### Screening of crystals that contain nickel for formation energy

Calculations with PBEsol in VASP are used to search 11 crystals that contain nickel for a formation energy of -0.28 eV/atom, within 0.02 eV/atom. One candidate is calculated at a time. For each candidate, the mean nearest-neighbour distance is already known from previous calculations and is listed below.

```
candidate,structure,mean nearest-neighbour distance (Å)
Co5NiSi3,Amm2,2.2478
Co7Ni,Fm-3m,2.4474
Ni4Ir4Si5Ge3,Pm,2.3561
NiPdIr2SiGe3,Pm,2.4115
MnFeNi3Pd3,Amm2,2.5486
CeGa2Ni2,I4/mmm,2.5131
CoNi2B3,Cmcm,1.9291
In2Ni3Au,P6/mmm,2.5770
AlCoNiRe,P4mm,2.4881
Co2NiPd3Si3,Pm,2.2939
CoNiSi2,Pmm2,2.3374
```

Earlier results for crystals that contain nickel show that those with a larger mean nearest-neighbour distance mostly have a higher formation energy. This guides the choice of the next candidate. The first candidate is In2Ni3Au, whose formation energy comes out as -0.04 eV/atom. Since the result exceeds the target, the next candidate should have a smaller mean nearest-neighbour distance. This is Ni4Ir4Si5Ge3 (2.3561 Å), which gives -0.55 eV/atom. Drawing a straight line through the two most recent results gives a mean nearest-neighbour distance of roughly 2.4730 Å. Among those left, AlCoNiRe (2.4881 Å) is nearest and yields -0.29 eV/atom. This crystal matches the target of -0.28 eV/atom within the tolerance. The search ends after three runs.